The question addressed is at which biaxial strain in the (10-10) plane the mean nearest-neighbour distance of La3In (P6_3/mmc) comes to 3.270 Å, within 0.009 Å. It is answered with PBEsol calculations in VASP. Runs are possible only at the following settings: -3.6, -2.4, -1.2 and 0 %.

A first run is made at 0 % and gives 3.323 Å.

Because stretching a crystal usually moves its atoms apart, and the value so far is too high, the search was moved to −1.2 %. A value of 3.293 Å was found.

The last two runs, joined by a straight line, point to about −2.1 %. The nearest setting that can be used is −2.4 %, where 3.249 Å is found.

Between the adjacent settings −2.4 % and −1.2 % the result passes 3.270 Å, but neither run is within the tolerance. The search therefore ends with no setting found. 3.249 Å, for −2.4 %, is the closest value, and a straight line between the two results reaches 3.270 Å at about −1.8 %.

The table below lists every run described above, in the order performed.

| strain (%) | mean nearest-neighbour distance (Å) |
|---|---|
| 0 | 3.323 |
| −1.2 | 3.293 |
| −2.4 | 3.249 |